Finding the pressure that gives Cu3SbSe4 (R3m) a chosen lattice parameter c

Which pressure gives Cu3SbSe4 (R3m) a lattice parameter c of 40.408 Å, within 0.030 Å? We answer this with PBE calculations in VASP. We restrict the search to 0, 1.5, 3 and 4.5 GPa, since these are the only settings at which a run is possible.

The first run, at 0 GPa, gives 40.991 Å.

The value so far is too high. Since pressure usually shortens the lattice parameters, we move to 1.5 GPa, which gives 40.757 Å.

The last step goes the right way but not far enough, so we move on to 4.5 GPa. It gives 40.393 Å.

With this value inside the tolerance, the search is complete after three runs.

All runs from the steps above appear below, listed in the order we made them.

```
pressure (GPa)   c (Å)
0               40.991
1.5             40.757
4.5             40.393
```